Tuning the band gap of CaC2 (I4/mmm) by thickness of a film with (110) faces

The target is a band gap of 2.095 eV for CaC2 (I4/mmm), with a tolerance of 0.008 eV. We vary the thickness of a film with (110) faces and compute each setting with LAK in VASP. We take the crystal structures as relaxed with r2SCAN and do not relax them again. The setup permits runs at 8.1, 10.8, 13.5 and 16.2 Å. No intermediate or further settings enter the calculation.

We start at 16.2 Å and obtain 1.937 eV.
With the first setting at the edge of the range and its value too low, the search has only one direction to go. It proceeds to 10.8 Å, which gives 2.014 eV.
The value moves toward the target but falls short, so we go further, to 8.1 Å, and obtain 2.096 eV.
This is close enough to the target of 2.095 eV, and the protocol ends after three runs.